The question here is at which share of S replaced by Se the band gap of ZnS (zinc blende) reaches 1.99 eV, within 0.04 eV. Calculations with PW91 in GPAW are used to answer it. All calculations start from structures relaxed earlier with PBE. Only the settings 0, 25, 50, 75 and 100 % were available for the runs.

Starting at 50 %, the calculation gives 1.46 eV. The value is too low. Which way to move is not yet known from one run, so 0 % is tried next and gives 1.99 eV. Here the tolerance is met, and the search stops after two runs in total.